**Identifying a crystal with a specified degree of spin polarisation near the Fermi level among crystals that contain nickel**

This section reports on a search among 9 crystals that contain nickel for one with a degree of spin polarisation near the Fermi level of 43.41 %, with a tolerance of 1.00 %. Each candidate is calculated in turn with PBE+rVV10L in VASP 6.6.1.

For each candidate, the volume per atom has been determined in earlier calculations. These values are as follows.

```
candidate         volume per atom (Å³)
HfCoNiRu (F-43m)                14.091
MnZnNi2 (Pmmm)                  12.011
TaCoNiRu (F-43m)                13.513
TiCoNiRu (F-43m)                12.827
Mn2FeNi (P4/mmm)                11.659
FeNi (P4/mmm)                   11.151
Co6NiPt (P4/mmm)                11.427
CoNiCuRu (F-43m)                12.135
Fe6NiPt (P4/mmm)                12.243
```

Within crystals that contain nickel, earlier results suggest that the degree of spin polarisation near the Fermi level is mostly higher where the volume per atom is larger. The candidates are chosen with this in mind.

The search started from MnZnNi2, for which the calculated degree of spin polarisation near the Fermi level is 3.51 %.

Because the result is too low, a candidate with a larger volume per atom followed, namely TaCoNiRu with 13.513 Å³. The calculated value is 75.42 %.

From a linear estimate through the last two points, a volume per atom of about 12.844 Å³ is expected to meet the target. TiCoNiRu, with 12.827 Å³, lies closest, and it gave 63.28 %.

Because the result is too high, a candidate with a smaller volume per atom followed, namely CoNiCuRu with 12.135 Å³. The calculated value is 43.86 %.

As this agrees with the target of 43.41 %, the crystal in question is the one sought, found after four runs.